This search looked for a crystal among 11 crystals of two elements whose longitudinal speed of sound was 3.032 km/s to within 0.200 km/s. Each candidate was calculated separately with MACE-MPA-0 in MACE 0.3.16. Values of mean nearest-neighbour distance for each candidate, taken from earlier calculations, were as follows.

| candidate | structure | mean nearest-neighbour distance (Å) |
|---|---|---|
| Ge11Sn | P3m1 | 2.487 |
| Ag5Sn | R32 | 2.976 |
| Fe3Pd5 | Pm | 2.623 |
| AlP | Pa-3 | 2.328 |
| CoRh | P3m1 | 2.558 |
| Mn3Si | Pm-3n | 2.298 |
| Sc2O3 | Pnma | 2.115 |
| CdTe | NiAs type | 3.074 |
| CuPt8 | I4/mmm | 2.741 |
| Cr3Mo | Fm-3m | 2.563 |
| CrNi3 | Pmmn | 2.487 |

For crystals of two elements, earlier results indicated that longitudinal speed of sound mostly fell as mean nearest-neighbour distance rose, with a larger mean nearest-neighbour distance giving a lower longitudinal speed of sound. Candidates were chosen accordingly.

Starting with CrNi3, the result was 6.272 km/s. The value was too high. The search moved to a larger mean nearest-neighbour distance with Ag5Sn (2.976 Å), which gave 3.057 km/s. This crystal met the tolerance, and the search ended with it. In total, two runs were made.